The task was to identify which of 15 point defects in crystals that contain sulfur has a change in volume per atom of -2.48 % within 0.20 %. The change in volume per atom was computed successively for individual candidates with PET-OMat-S+D3(BJ) in UPET.

As a starting point, the table below lists the distance to the site's neighbours of each candidate as obtained in earlier calculations.

| candidate | crystal structure | defect | mean distance to neighbours (Å) |
|---|---|---|---|
| Sn4SeS7 | Pm | Bi-doped, cell of 24 atoms | 2.736 |
| SiS2 | CdI2 type | 5.56% Se | 2.424 |
| SnSeS | P3m1 | N-doped, cell of 36 atoms | 2.199 |
| Rb2MnS2 | Ibam | Au-doped, cell of 30 atoms | 2.754 |
| Mo4Se7S | P3m1 | W-doped, cell of 36 atoms | 2.527 |
| Sn2Se3S | P2/m | Br-doped, cell of 24 atoms | 2.919 |
| InBi3Se3S3 | Cm | Cl-doped, cell of 30 atoms | 3.127 |
| SbSI | Pnma | Se-doped, cell of 24 atoms | 2.737 |
| ZnHgS2 | P3m1 | Ga-doped, cell of 36 atoms | 2.296 |
| ZrTiSeS3 | P3m1 | P-doped, cell of 24 atoms | 2.458 |
| Zn4Te2SeS | P3m1 | B-doped, cell of 32 atoms | 2.234 |
| Sn3SeS5 | P3m1 | I-doped, cell of 36 atoms | 3.034 |
| ZnS | P6_3mc | Rh-doped, cell of 36 atoms | 2.317 |
| Ga3InSe2S2 | P3m1 | Al-doped, cell of 32 atoms | 2.352 |
| HfSnS4 | P-3m1 | N-doped, cell of 24 atoms | 2.070 |

The choice of candidates was guided by earlier results for point defects in crystals that contain sulfur, in which a larger distance to the site's neighbours mostly goes with a larger change in volume per atom. The search started with B-doped Zn4Te2SeS, whose change in volume per atom comes out as -2.20 %. As the result exceeds the target, we turned to a crystal with a smaller distance to the site's neighbours, namely N-doped SnSeS (2.199 Å), which yields -2.47 %. This crystal thus satisfies the target of -2.48 % within the tolerance and is the one sought.